Which of 14 crystals that contain magnesium has a formation energy of −2.683 eV/atom, within 0.100 eV/atom? I worked through them one at a time with AM05 calculations in SIESTA.

The table below lists the mean nearest-neighbour distance of every candidate, as known from earlier calculations.

```
candidate     structure  mean nearest-neighbour distance (Å)
Mg2HfGeO6            R3                                1.967
MgPbSeS             R3m                                2.783
MgTi2O5            Cmcm                                1.890
SrCaMg4Sb4         C2/m                                2.949
Mg2Zn2SiSnO8       Imm2                                1.889
Mg3HgSe2S2         Cmm2                                2.512
La6MgInC2        P4/mmm                                2.819
Mg3Cu2P2S        P4/mmm                                2.517
LiMgGa2Ge2         P3m1                                2.695
MgAg               R-3m                                2.904
Mg4Te2SeS          C2/m                                2.765
Mg2TaAlO6         Fm-3m                                2.027
MgZn5Cd2O8           Pm                                1.991
Mg4Al6SO12        I-43m                                1.848
```

Earlier results for crystals that contain magnesium suggest that the formation energy is mostly higher when the mean nearest-neighbour distance is larger. That guided my choice.

I began with Mg2TaAlO6. Its formation energy comes out at −2.514 eV/atom. Since the value is too high, the next choice is Mg2HfGeO6, whose mean nearest-neighbour distance is smaller at 1.967 Å. The result is −2.616 eV/atom. So this is the crystal I was looking for.